### Search among films with (100) faces for a given ionisation energy

Of 14 films with (100) faces, the one whose ionisation energy equals 7.052 eV to within 0.100 eV is to be identified. Calculations are done singly, with HSE06 using VASP. The geometries were not relaxed in these calculations but taken from an earlier relaxation with r2SCAN. The band gap of each candidate is known from earlier calculations and is listed below.

\begin{tabular}{lrrr}
\hline
candidate & crystal structure & film & band gap (eV) \\
\hline
SrCaSb(100) & I4/mmm & 4.8 Å & 0.523 \\
CuBiSeO(100) & P4/nmm & 9.7 Å & 0.709 \\
TiO2(100) & rutile & 9.2 Å & 3.968 \\
ScIn2N3(100) & Cmc2\_1 & 16.0 Å & 2.210 \\
LaCuSeO(100) & P4/nmm & 8.0 Å & 2.352 \\
Zn5TeS4(100) & I-4m2 & 5.9 Å & 2.290 \\
Ga2AgAsSe2(100) & I-4m2 & 8.0 Å & 0.410 \\
Sr2ZrTiO6(100) & I4/m & 11.2 Å & 4.514 \\
Si2Ge3Sn(100) & Pmn2\_1 & 6.1 Å, H-capped & 2.150 \\
YSc4N5(100) & I4/m & 10.8 Å & 1.324 \\
Al2InSb3(100) & I-4m2 & 6.7 Å & 0.626 \\
AlInP2(100) & Pmn2\_1 & 6.0 Å & 1.883 \\
HfNbO4(100) & P-42\_1m & 9.6 Å & 0.991 \\
Al2InSbAs2(100) & Imm2 & 10.5 Å & 1.223 \\
\hline
\end{tabular}

The choice is guided by a trend seen in earlier results for films with (100) faces: where the band gap is larger, the ionisation energy is mostly higher as well. The first calculation, for SrCaSb(100), yielded 2.526 eV. Too low. Following the rule of thumb, Sr2ZrTiO6(100) was chosen next for its larger band gap of 4.514 eV, and it gave 7.100 eV. The result matches the target of 7.052 eV, so this is the crystal that was looked for. The search took two runs.